We have 8 crystals of space group P3_121 that contain oxygen and want the one whose band gap is 3.9 eV, give or take 0.1 eV. Using r2SCAN in VASP, we compute the band gap candidate by candidate. For the structures, we relied on a prior relaxation with PBEsol.

Here are the candidates with their known mean atomic mass:

```
candidate  mean atomic mass (u)
Al2O3                        20
InPO4                        35
BaZnO2                       59
GaPO4                        27
TiO2                         27
BPO4                         18
SiO2                         20
AlPO4                        20
```

Earlier results give a guide for crystals of space group P3_121 that contain oxygen: when the mean atomic mass is higher, the band gap is mostly smaller.

1. The first candidate is Al2O3, and its band gap comes out as 4.3 eV.
2. Too high, so we move to a higher mean atomic mass and try TiO2 (27 u), which gives 3.9 eV.

That matches 3.9 eV within the tolerance, so this crystal is our answer.